This search looks for the biaxial strain in the (0001) plane that brings the density of MgZnTe2 (P3m1) to 4.62 g/cm³. A deviation of up to 0.01 g/cm³ is accepted. All runs use PBE+D3(BJ) in GPAW. Runs were possible only at the settings -1, 0, +1 and +2 %.

We begin at 0 %. The result is 4.70 g/cm³. The value obtained so far is too high. Since stretching a crystal usually lowers its density, the search moves to +1 %. This run gives 4.64 g/cm³. Moving further in the same direction, we run at +2 %. It returns 4.58 g/cm³. The search ends without a match. The target of 4.62 g/cm³ lies between the results for +1 % and +2 %. Neither result is within the tolerance. The best available setting is +1 %, which gives 4.64 g/cm³. Linear interpolation places the target near +1.3 %.